### Finding the biaxial strain in its plane that gives Ga5InTe5Se (single layer) a target minimum direct gap

Question: at which biaxial strain in its plane does the minimum direct gap of Ga5InTe5Se (single layer) reach 1.335 eV, within 0.007 eV? Calculations with PBE in GPAW answer it. Runs are available only at 0, +0.75, +1.5 and +2.25 %.

Starting at 0 % gives 1.348 eV. First run: extreme setting, value too high. Remaining settings lie on one side. Run at +0.75 % gives 1.312 eV. The search ends without a match. 0 % and +0.75 % are neighbours, and 1.335 eV falls between their results. Neither is close enough. Closest: 0 % at 1.348 eV. Linear interpolation puts the target near +0.27 %.